Using PET-OMat-S in UPET, I search for the biaxial strain in the (010) plane at which the volume per atom of Fe4PdPt3 (Cmmm) equals 14.04 Å³, within 0.01 Å³. I can only run the calculation at the following settings: -0.5, 0, +0.5 and +1 %.

A run at 0 % comes first, and it yields 13.95 Å³. My result is too low at this point. Since stretching a crystal usually gives it more volume, the next setting should be +1 %. It gives 14.14 Å³. If I draw a straight line through the last two results, it meets the target near +0.47 %. I run the closest available setting, +0.5 %, and obtain 14.04 Å³. That is close enough to the target of 14.04 Å³, and I stop after three runs.